# Which of the crystals of space group P3m1 has the wanted maximum zone-centre phonon frequency without LO shift

Which of 16 crystals of space group P3m1 has a maximum zone-centre phonon frequency without LO shift of 197.17 cm⁻¹, within 10.00 cm⁻¹? We calculate the maximum zone-centre phonon frequency without LO shift for one candidate at a time, using PBE+D3(BJ) in VASP 6.6.1. Earlier calculations give the volume per atom for each candidate. They are listed in the table below.

```
candidate   volume per atom (Å³)
Ga3InSeS3                  23.39
Sn2I3Br                    38.69
Cd2AsBr                    31.10
MoSnTeO8                   16.38
Mo2TeSe3                   20.76
CaZnAsI                    31.34
GaIn3Se4                   28.21
CrWSe2S2                   17.75
SiPbP2                     25.34
Zn2SbI                     30.88
Mo2Te3Se                   22.96
Ga4Se3S                    23.69
W2Mo2SeS7                  17.63
In8TeSe4S3                 28.96
Ga2SbAs                    25.84
WMoSe2S2                   18.49
```

Among crystals of space group P3m1, a larger volume per atom mostly goes with a lower maximum zone-centre phonon frequency without LO shift. This is known from earlier results. It guided my choice. We start with Mo2TeSe3. The result is 342.92 cm⁻¹. Since the result is too high, we look for a larger volume per atom. SiPbP2 has 25.34 Å³. Its result is 525.93 cm⁻¹. The result for SiPbP2 moved away from the target. This goes against the rule of thumb. So volume per atom is not all that counts. We continue the search. Since the result is too high, we look for a larger volume per atom. Sn2I3Br has 38.69 Å³. Its result is 153.37 cm⁻¹. Since the result is too low, we look for a smaller volume per atom. Cd2AsBr has 31.10 Å³. Its result is 197.34 cm⁻¹. Cd2AsBr meets the target of 197.17 cm⁻¹ with 197.34 cm⁻¹. This took four runs.